In-plane stress of TiH (P4_2/mmc) as a function of biaxial strain in the (001) plane, and where it meets the target

The task was to find, by calculation with PBEsol in GPAW, the biaxial strain in the (001) plane at which TiH (P4_2/mmc) has an in-plane stress of 4.267 GPa within 0.500 GPa. Keep in mind that we can run it at -2.4, -1.2, +1.2 and +2.4 %, and at no other setting.

At −1.2 %, the first calculation gave −2.515 GPa. The value so far is too low. Since more stretching needs more tensile stress, the next setting belongs on the side that corrects this, so I tried +1.2 %, which gives 2.270 GPa. A straight line through the last two runs reaches the target at about +2.2 %. The nearest setting available is +2.4 %, which gave 4.277 GPa. That meets the target within the tolerance, so there was no need to go further. In all, the search used three runs.